For SiC (zinc blende), the pressure is to be found at which the Debye temperature comes to 1118.0 K ± 0.7 K. Each setting is calculated with PET-OMAD-S in UPET. The possible settings for a run are limited to 0, 2, 4 and 8 GPa, so the answer has to be found among these values.

We begin at 2 GPa, which yields 1109.0 K. A second run at 8 GPa is needed, as the value is too low and one point alone cannot show which way to go. It yields 1118.3 K. This value satisfies the tolerance, so the protocol stops at this point. Between the runs, an interpolation places the exact value of 1118.0 K near 7.81 GPa.